The task is to find, among 8 crystals of space group I-4 that contain selenium, one with a maximum zone-centre phonon frequency without LO shift of 248 cm⁻¹, within 10 cm⁻¹. Candidates are calculated one by one with r2SCAN in VASP 6.6.1. Earlier calculations give the volume per atom for each candidate. The values are listed below.

```
candidate    volume per atom (Å³)
InCu2BSe4                   20.60
CdCuAgSiSe4                 23.97
TlCu2BSe4                   21.09
In2HgSe4                    29.45
Ga2CdSe4                    26.10
CdAgAuSiSe4                 25.51
Ga2HgSe4                    26.16
InCdAgSiSe4                 28.83
```

Earlier work on crystals of space group I-4 that contain selenium links volume per atom to maximum zone-centre phonon frequency without LO shift. A larger volume per atom mostly comes with a lower maximum zone-centre phonon frequency without LO shift. The choice of candidates follows this.

For the first candidate, InCu2BSe4, the maximum zone-centre phonon frequency without LO shift is 521 cm⁻¹.

The result is above the target, so we pick a crystal with a larger volume per atom. This is Ga2HgSe4, with 26.16 Å³. It yields 254 cm⁻¹.

Its result lies within the tolerance of the target value, 248 cm⁻¹. This crystal is the one sought.